The question is which of 9 crystals that contain silver has a minimum direct gap of 2.62 eV, within 0.06 eV. We calculate the minimum direct gap with optB88-vdW in CP2K, one candidate at a time. One thing to keep in mind: the structures were relaxed beforehand with a different method, r2SCAN.

Here's the mean atomic mass of each candidate, known before we start.

```json
[
  {"candidate": "Rb2AgSbCl6 (Fm-3m)", "mean atomic mass (u)": 61},
  {"candidate": "Cs2YAgCl6 (Fm-3m)", "mean atomic mass (u)": 68},
  {"candidate": "Ag3AsSe3 (R3c)", "mean atomic mass (u)": 91},
  {"candidate": "Cs2InAgCl6 (Fm-3m)", "mean atomic mass (u)": 70},
  {"candidate": "AgI (Cmcm)", "mean atomic mass (u)": 117},
  {"candidate": "Ag3PS3 (R3c)", "mean atomic mass (u)": 64},
  {"candidate": "Cs2AgSbCl6 (Fm-3m)", "mean atomic mass (u)": 71},
  {"candidate": "AlAgO2 (P6_3/mmc)", "mean atomic mass (u)": 42},
  {"candidate": "Cs2AgPCl6 (Fm-3m)", "mean atomic mass (u)": 62}
]
```

For crystals that contain silver, the mean atomic mass and the minimum direct gap have mostly moved in opposite directions in earlier results: a higher mean atomic mass, a smaller minimum direct gap. That tells us where to look next. We start with Ag3AsSe3, and its minimum direct gap comes out at 1.19 eV. We're under the target, so the next candidate should have a lower mean atomic mass. Rb2AgSbCl6 has 61 u, and it comes out at 2.41 eV. Since that's too low, we look for a lower mean atomic mass. For AlAgO2 the mean atomic mass is 42 u, and the result is 2.63 eV. This result falls within the tolerance, which makes this crystal the one being looked for.